Adjustment of the strain along [11-20] under uniaxial stress to reach a chosen band gap for Al3GaO6 (R-3)

For Al3GaO6 (R-3), we look for the strain along [11-20] under uniaxial stress giving a band gap of 4.43 eV, accepting results within 0.02 eV. The calculations use PBE in VASP. Calculations can be carried out only at -1, 0, +1 and +2 %, so any answer is restricted to these settings.

The search begins with a run at 0 %. The result is 4.57 eV.

Too high. A single run cannot indicate the direction of change, so we try +2 % next, which gives 4.39 eV.

The target lies between the results at 0 % and +2 %, so the next run is at +1 %, between the two. It gives 4.48 eV.

No setting meets the tolerance. The target of 4.43 eV lies between the results for the neighbouring settings +1 % and +2 %, but neither is close enough. The nearer is +2 %, at 4.39 eV. A straight line between the two results reaches the target at about +1.6 %.